### Selecting crystals that contain aluminium by formation energy

Among 9 crystals that contain aluminium, the one sought has a formation energy of -3.7666 eV/atom, allowing 0.1000 eV/atom. Its formation energy is obtained candidate by candidate with SCAN+rVV10 in VASP 6.6.1.

Earlier calculations give the mean nearest-neighbour distance of each candidate, as listed below.

```
candidate,structure,mean nearest-neighbour distance (Å)
Al6C3N2,R-3m,1.89
MgZn2Al3Sb3Te3,Cm,2.64
LaAlO3,R-3c,2.02
La2AlInO6,R-3,2.03
NbAl5Ni2,I4/mmm,2.48
Al5Ag,P4/mmm,2.81
Al3CuP2Se2,P-4m2,2.37
AlGaTlP3,P3m1,2.39
Li8Al3GaRh4,P-43m,2.53
```

In earlier results for crystals that contain aluminium, crystals whose mean nearest-neighbour distance is larger mostly had a higher formation energy. The search follows this rule within the family.

A first calculation, for NbAl5Ni2, yields -0.6123 eV/atom. With the result too high, LaAlO3 is chosen for its smaller mean nearest-neighbour distance of 2.02 Å. It returns -3.7855 eV/atom. That value meets the target of -3.7666 eV/atom, so this crystal is the one looked for.